### Search among crystals that contain niobium for a specified value of the maximum zone-centre phonon frequency without LO shift

Which of 14 crystals that contain niobium has a maximum zone-centre phonon frequency without LO shift of 300.2 cm⁻¹, to within 20.0 cm⁻¹, is determined by calculating one candidate after another with PET-OMat-S in UPET.

The following table lists the bulk modulus of the candidates as determined in earlier calculations.

| candidate | structure | bulk modulus (GPa) |
|---|---|---|
| Nb2SiC | R-3m | 178.87 |
| Nb2InCoS2 | Pm | 134.07 |
| TaNb3N4 | Pmm2 | 324.43 |
| Nb2FeCoS2 | Pm | 136.10 |
| NbIn2Ni9 | P4/mmm | 171.48 |
| ScNbMnCo | P4mm | 143.36 |
| TaNbRu2 | P2/m | 231.81 |
| Hf2TiNbO8 | Cmm2 | 208.90 |
| Nb2MoSi6 | Immm | 174.52 |
| HfNb2N3 | P2/m | 266.87 |
| Ta3Nb4N7 | I4/mmm | 299.77 |
| TaNb2CN2 | Amm2 | 304.78 |
| TaNbS8 | P422 | 63.10 |
| YNbPd | I4mm | 95.03 |

Among crystals that contain niobium, earlier results indicate that the maximum zone-centre phonon frequency without LO shift is mostly higher where the bulk modulus is higher. This trend was used in selecting candidates. For Nb2MoSi6, the first candidate, the maximum zone-centre phonon frequency without LO shift is calculated to be 371.6 cm⁻¹. As the value exceeds the target, a candidate with a lower bulk modulus is chosen, namely ScNbMnCo (143.36 GPa), which yields 302.1 cm⁻¹. As this value lies within the tolerance of the target, the search among the crystals was concluded with this candidate.